Finding the pressure that gives O (P4_2/mnm) a chosen volume per atom

Our task is to find the pressure for which the volume per atom of O (P4_2/mnm) comes to 13.4 Å³, allowing a deviation of 0.3 Å³. The calculations are done with r2SCAN+D3(BJ)-ATM in the unnamed code. The calculations can only be run at the following settings: 0, 1.5, 3 and 4.5 GPa.

To start, we try 0 GPa, which gives 18.0 Å³.

The result so far is too high. Since pressure lowers the volume per atom, the next setting should lie on the side that corrects this, so we ran 3 GPa, which gave 13.6 Å³.

That is close enough to the target of 13.4 Å³, and no further runs were needed. In total the search took two runs.